Which of 11 crystals of space group I-4m2 has a c-axis lattice thermal conductivity at 300 K of 23.56 W/(m K), within 2.00 W/(m K)? Candidates are calculated one by one, using PBEsol in Quantum ESPRESSO.

The table below lists the transverse speed of sound of every candidate, as obtained in earlier calculations.

```
candidate  transverse speed of sound (km/s)
AlIn2N3                               3.348
AlB2AsP2                              5.083
Al3AsP2                               3.925
NbGaO4                                3.049
MgZn2O3                               2.938
Al2GaAsP2                             3.651
Al2GaN3                               5.169
Al3As2P                               3.561
B3AsN2                                6.951
Al2InN3                               4.239
Al2InAsP2                             3.234
```

The selection draws on earlier results for crystals of space group I-4m2, in which a higher transverse speed of sound has mostly been accompanied by a higher c-axis lattice thermal conductivity at 300 K. The first candidate is Al2GaAsP2, with a c-axis lattice thermal conductivity at 300 K of 28.23 W/(m K). Since the value is too high, the search moves to a lower transverse speed of sound and takes AlIn2N3 (3.348 km/s), which yields 48.07 W/(m K). The result for AlIn2N3 moved away from the target, contrary to the rule of thumb, so the transverse speed of sound is not the only factor at work. Being too high, this points towards a lower transverse speed of sound. The candidate MgZn2O3, with a transverse speed of sound of 2.938 km/s, gives 24.26 W/(m K). The search is complete after three runs: MgZn2O3, with a value of 24.26 W/(m K).